Candidates are taken from 14 crystals of two elements and calculated one by one with SIESTA at the PW91 level, until one has a density within 0.5 g/cm³ of 4.0 g/cm³. The candidates and their known mean atomic mass:

```
candidate   structure  mean atomic mass (u)
NbRh3      Cu3Au type                 100.4
HfO2           Pca2_1                  70.2
CuIr3      Cu3Au type                 160.1
MnFe3            Pmm2                  55.6
Al2Cu          I4/mcm                  39.2
FeNi           P4/mmm                  57.3
BaO2           I4/mmm                  56.4
CuPt          WC type                 129.3
PtRu2       CdI2 type                 132.4
IrO2             Pa-3                  74.7
AgP2           P2_1/c                  56.6
IrRu2       CdI2 type                 131.5
Be12Ni         I4/mmm                  12.8
VW3             Fm-3m                 150.6
```

For crystals of two elements, earlier results indicate that the density is mostly higher where the mean atomic mass is higher. Candidates are selected accordingly.

1. The search starts with AgP2, which gives 4.8 g/cm³.
2. Since the value is above the target, MnFe3 is chosen for its lower mean atomic mass (55.6 u). Result: 9.0 g/cm³.
3. With MnFe3, the search moved away from the target, showing that mean atomic mass is not all that counts. Since the value is above the target, Be12Ni is chosen for its lower mean atomic mass (12.8 u). Result: 2.7 g/cm³.
4. A straight line through the last two results puts the target at a mean atomic mass of about 21.6 u. Of the candidates left, Al2Cu comes nearest, at 39.2 u, and it gives 4.3 g/cm³.

The crystal sought has been found, after four runs.